Step by step: matching a target band gap among crystals that contain zinc

Here we search among 12 crystals that contain zinc for a band gap of 0.428 eV. A result within 0.090 eV counts as a match. We calculate the candidates one after another with PBE in VASP. The atomic positions and cell shapes come from an earlier relaxation with r2SCAN. We already know the mean atomic mass of every candidate. It is shown in the table below.

| candidate | mean atomic mass (u) |
|---|---|
| ZnAg2SnS4 (I-42m) | 66.0 |
| ZnCd3HgSe5 (Cm) | 99.8 |
| MgZnCd6Hg2Se10 (P1) | 97.8 |
| MgZnO2 (R-3m) | 30.4 |
| TiZnCu2Se4 (I-42m) | 69.5 |
| MgZnAl2Ga2O8 (Imm2) | 29.4 |
| CaZn2O3 (I4/mmm) | 36.5 |
| ZnIn2Se4 (spinel) | 87.3 |
| ZnIn2Se4 (I-4) | 87.3 |
| Zn2TeSe (R-3m) | 84.3 |
| HfZn4SiO8 (I-4) | 42.6 |
| ZnAg2SnS4 (I-4) | 66.0 |

Among crystals that contain zinc, a higher mean atomic mass mostly goes together with a smaller band gap, as earlier results show. This gives us a useful hint for choosing the next candidate. We start with Zn2TeSe, whose band gap comes out as 0.000 eV. Too low, so next comes TiZnCu2Se4 with a lower mean atomic mass of 69.5 u, giving 0.403 eV. This lies close enough to 0.428 eV, so the search ends with this crystal after two runs.